## Finding the strain along [001] under uniaxial stress that gives CoNiSi4 (C2/m) the wanted density

At what strain along [001] under uniaxial stress does the density of CoNiSi4 (C2/m) come to 4.899 g/cm³ (within 0.004 g/cm³)? To find out, we ran PBE calculations in GPAW. The available settings are -1.5, 0, +1.5 and +3 %, and no others can be run.

We start at 0 % and get 4.872 g/cm³.

So far the result is too low. The physics helps here: stretching a crystal usually lowers its density. Following that, we go to −1.5 %, which gives 4.899 g/cm³. That lands within the tolerance, so we are done after two runs.